We searched for the share of Te replaced by Se that brought the lattice parameter b of Bi2Te3 (R3m) to 4.2167 Å, within 0.0100 Å, using rVV10 calculations performed with Quantum ESPRESSO 7.5. The grid of settings comprised 0, 33.3, 66.7, 83.3 and 100 % only.

At 33.3 %, the initial calculation yielded 4.3710 Å.

The result exceeded the target. With only one point available, the direction of change was unknown, and a further run at 83.3 % gave 4.2473 Å.

According to a linear estimate based on the last two runs, the target lay at about 96 %. The next run was therefore made at 100 %, giving 4.2103 Å.

With 4.2103 Å at 100 %, the target was reached after three runs.